We searched among 12 crystals of space group Pm-3m for one with a shear modulus of 44.6 GPa, within 6.0 GPa, calculating the shear modulus of one candidate at a time with PBE in VASP 6.6.1.

From earlier calculations, the volume per atom was available for all candidates, as shown here.

| candidate | volume per atom (Å³) |
|---|---|
| Cs3KCl4 | 41.9 |
| Y4PS3 | 21.5 |
| La3AlC | 28.2 |
| Mg3SnSe4 | 22.9 |
| Cu4Br3Cl | 19.1 |
| Ta4SiC3 | 12.7 |
| ZrHf3N4 | 11.8 |
| KNa3F4 | 15.2 |
| ScIn3N4 | 12.7 |
| Mg8SiGe3 | 21.8 |
| K8SeS3 | 35.7 |
| SrPb3Se4 | 30.3 |

Among crystals of space group Pm-3m, earlier results showed that the shear modulus was mostly lower where the volume per atom was larger. The search followed this trend. For the first candidate, ScIn3N4, the calculation gave 99.2 GPa. Since the last result was too high, a candidate with a larger volume per atom was taken. For Mg3SnSe4 (22.9 Å³), 33.9 GPa was obtained. Drawing a straight line through the last two results, we estimated that the target lay at a volume per atom of about 21.2 Å³. The closest remaining candidate was Y4PS3 (21.5 Å³), which gave 55.0 GPa. Being too high, the result led to the choice of Mg8SiGe3, a crystal with a larger volume per atom of 21.8 Å³, which yielded 43.8 GPa. This crystal fell within the tolerance, so the search was complete after four runs.